Tuning the ionisation energy of HfSn3Se8 (single layer) by share of Se replaced by S

The aim is to determine at which share of Se replaced by S the ionisation energy of HfSn3Se8 (single layer) reaches 6.923 eV, within 0.080 eV. This is addressed with calculations at the r2SCAN level in VASP. All calculations used structures that had previously been relaxed with PBEsol. Calculations are available only at 0, 25, 62.5, 75 and 100 %.

Initially, a run is made at 25 %. It returns 6.389 eV. The value is lower than the target. To establish which way to proceed, a second calculation is performed at 0 %, which yields 6.297 eV. The change went in the wrong direction, so the search turns to the opposite side. At 62.5 % the value is 6.491 eV. Since the previous step went the right way but fell short, the next setting lies further on, at 75 %. It gives 6.698 eV. A straight line through the last two runs reaches the target at about 89 %. The nearest available setting lies at 100 %, where the result is 7.077 eV. Although 6.923 eV lies between the results for 75 % and 100 %, which are adjacent among the available settings, both results lie outside the tolerance. The best available setting is therefore 100 %, with 7.077 eV. Linear interpolation between the two gives approximately 90 % as the point where the target would be met.